## Picking out one of the point defects in crystals that contain arsenic by its change in volume per atom

The goal is a change in volume per atom of 2.65 %, with a tolerance of 0.10 %, among 12 point defects in crystals that contain arsenic. We work through them one by one with PBE calculations in the unnamed code.

Each candidate's distance to the site's neighbours is already known from earlier calculations, and the table shows them.

```
candidate,crystal structure,defect,mean distance to neighbours (Å)
SrPtAs,P6_3/mmc,"Ge-doped, cell of 24 atoms",2.43
Ga4In3As2P5,Cm,11.1% Sn,2.61
ZnSnAs2,P-4m2,"Bi-doped, cell of 32 atoms",2.86
GaAs,wurtzite,"Bi-doped, −1.2% biaxial strain in the (0001) plane, cell of 72 atoms",2.66
Ga7Sb3As3P,P1,"Be-doped, cell of 28 atoms",2.37
TaNbAsP,Imm2,"Ge-doped, cell of 36 atoms",2.63
Al2Ga3SbAs4,R3m,"Pb-doped, cell of 30 atoms",2.78
NaLiSn4As4,P2/m,"Sb-doped, cell of 30 atoms",2.70
Ga2SbAs,R3m,"Sn-doped, cell of 28 atoms",2.77
BAs,zinc blende,"Si-doped, cell of 54 atoms",2.29
AlIn2As3,P3m1,"Se-doped, cell of 48 atoms",2.77
Ga6SbAs3PN,Cm,"Ge-doped, cell of 48 atoms",2.42
```

Earlier results for point defects in crystals that contain arsenic show that those with a larger distance to the site's neighbours mostly have a larger change in volume per atom. That gives us a way to choose the next candidate. We start with Bi-doped GaAs, and its change in volume per atom comes out at 0.45 %. We're under the target, so the next candidate should have a larger distance to the site's neighbours. Bi-doped ZnSnAs2 has 2.86 Å, and it comes out at 4.21 %. Using a straight line through the two latest results, we'd want a distance to the site's neighbours of about 2.78 Å. Among those left, Pb-doped Al2Ga3SbAs4 is nearest at 2.78 Å, and its result is 2.81 %. The value is above the target, so we move to Sn-doped Ga2SbAs, with its smaller distance to the site's neighbours of 2.77 Å. It gives 2.68 %. This is close enough to the target of 2.65 %, so the search can stop with this crystal.